Which of these 10 films that contain gallium has an electron affinity of 3.977 eV, within 0.040 eV? The electron affinity is calculated with PBEsol in GPAW 26.7.0, one candidate at a time. All geometries were relaxed with LDA first, and the values here were calculated on those.

The table below lists the band gap of each candidate, as found in earlier calculations.

```
candidate,crystal structure,film,band gap (eV)
Ga3AlAs4(010),Cm,9.9 Å,1.317
GaCu2BSe4(100),I-4,13.3 Å,0.281
GaInSbAs(11-20),P3m1,8.5 Å,1.015
GaInAsN(11-20),R3m,3.6 Å,1.559
GaTlSe2(100),I4/mcm,7.8 Å,0.762
Al3GaSbAs3(010),Cm,10.2 Å,0.570
Al2GaP3(11-20),P3m1,7.7 Å,1.265
GaInN2(11-20),P3m1,10.0 Å,0.824
Ga2AsP(11-20),R3m,9.7 Å,0.720
LiGaO2(11-20),R-3m,7.2 Å,2.587
```

Among films that contain gallium, a larger band gap has mostly gone with a smaller electron affinity in earlier results, and the search uses that as a guide. Starting with GaInAsN(11-20), we get 3.585 eV. That is too low, so next comes a crystal with a smaller band gap: GaInSbAs(11-20), at 1.015 eV. It gives 3.878 eV. A straight line through the last two results puts the target at a band gap of about 0.831 eV. Of the crystals left, GaInN2(11-20) comes nearest (0.824 eV) and gives 4.565 eV. No match this time. For the target (3.977 eV), the results and the selection rule point to a band gap somewhere between 0.824 eV and 1.015 eV, and none of the candidates left to try lies there. Closest so far: GaInSbAs(11-20), with 3.878 eV.